Search among crystals that contain iron for a given formation energy

Among 11 crystals that contain iron, a crystal with a formation energy of -0.3531 eV/atom ± 0.0300 eV/atom is sought. Candidates are calculated one by one with PBEsol in VASP. Table: mean nearest-neighbour distance of the candidates, from earlier calculations.

| candidate | structure | mean nearest-neighbour distance (Å) |
|---|---|---|
| Fe2NiSi | F-43m | 2.41 |
| Fe3Ni8Pt | C2/m | 2.47 |
| Al4FeHgSe8 | F-43m | 2.51 |
| FeCo2Pd | P4/mmm | 2.55 |
| FeCo2Au4 | R-3m | 2.67 |
| Fe3Co3Ni3PdPt2 | Pm | 2.48 |
| AlIn2FeO6 | C2/m | 1.94 |
| Fe4Se3S3 | R32 | 2.23 |
| YFeNi3Cu | P-6m2 | 2.47 |
| CrFeB8 | P2/m | 1.77 |
| VFe2Sn | Heusler | 2.56 |

In earlier results for crystals that contain iron, mean nearest-neighbour distance and formation energy mostly rise together, with a larger mean nearest-neighbour distance corresponding to a higher formation energy. Candidates are chosen accordingly.

First, Fe4Se3S3 is calculated, giving -0.4412 eV/atom. The result is too low. Fe2NiSi, with a larger mean nearest-neighbour distance of 2.41 Å, follows and gives -0.3536 eV/atom. With a deviation from -0.3531 eV/atom inside the tolerance, this crystal is the one sought.